Screening crystals that contain niobium by Debye temperature

One at a time, candidates from 11 crystals that contain niobium are calculated with MACE-MPA-0 in MACE until one shows a Debye temperature of 538.18 K, within 9.00 K. The volume per atom of every candidate is known from previous calculations and is collected in the following table.

| candidate | structure | volume per atom (Å³) |
|---|---|---|
| Nb3Al | R-3m | 17.61 |
| TaNbN2 | P-6m2 | 10.91 |
| NbAl2Ir | I-4m2 | 15.46 |
| HfNb2VN4 | Pmm2 | 10.51 |
| Ta5NbCN2 | P1 | 13.77 |
| NbPt4MoSi6 | Pm | 15.02 |
| Hf3NbO8 | Pm-3m | 10.82 |
| TiNbCo4 | F-43m | 12.66 |
| Lu2NbAlO7 | Cm | 14.39 |
| TaNbC2 | Pmm2 | 11.73 |
| HfNbSi2O8 | I-4m2 | 10.98 |

Earlier results for crystals that contain niobium show that those with a larger volume per atom mostly have a lower Debye temperature. This relation guides the choice among the candidates.

1. First, TaNbC2 is calculated. Its Debye temperature comes out as 426.12 K.
2. The value falls short of the target, so the search moves to a smaller volume per atom, taking Hf3NbO8 (10.82 Å³). Its result is 495.53 K.
3. Too low a result calls for a smaller volume per atom. The choice falls on HfNb2VN4, whose volume per atom is 10.51 Å³, and it gives 573.45 K.

Taken together, the results and the rule that guided the search place the wanted crystal at a volume per atom between 10.51 Å³ and 10.82 Å³. None of the candidates not yet computed falls in this interval, so the search ends without a match. The closest result is that of HfNb2VN4, at 573.45 K.